At which biaxial strain in the (001) plane does the density of MgPb (Pmma) come to 7.489 g/cm³, within 0.010 g/cm³? This was determined from PBEsol calculations performed in VASP. Runs are available at -1.5, 0, +1.5 and +3 % and at no other settings.

An initial calculation at 0 % returned 7.623 g/cm³. The current result was too high, and given that stretching a crystal usually lowers its density, the appropriate next setting was +1.5 %. This run returned 7.488 g/cm³. The result is within the tolerance, and no further runs were needed. In total the search took two runs. By interpolation, the precise value of 7.489 g/cm³ corresponds to about +1.49 %.